Using VASP and r2SCAN+D3(BJ), we sought the pressure at which the mean nearest-neighbour distance of LaAgO2 (R-3m) comes to 2.104 Å, with a tolerance of 0.003 Å. No setting other than 0, 2.5, 5 and 10 GPa can be run.

First result: 2.130 Å, at 0 GPa.

The current value is too high. Pressure usually brings the atoms closer together, so 5 GPa is the next choice, and it gives 2.102 Å. That matches 2.104 Å within tolerance, so the search stops here, after two runs.